At which share of Si replaced by Ge does the lattice parameter a of Si (Ia-3) come to 6.725 Å, within 0.020 Å? I tried to answer this with r2SCAN calculations in VASP. Only the following settings could be computed: 0, 12.5, 50, 87.5 and 100 %.

I began with 87.5 %, which gives 6.919 Å.

That is too high, and one run does not tell me which way to go, so I tried 50 % next. It gives 6.790 Å.

I moved the right way but fell short, so next came 12.5 %, which gives 6.678 Å.

Here the search comes up empty. The results for 12.5 % and 50 %, two neighbouring settings, lie on either side of the target of 6.725 Å, but both fall outside the tolerance. 12.5 % is the closer, giving 6.678 Å, and a straight line between the two reaches the target near 28 %.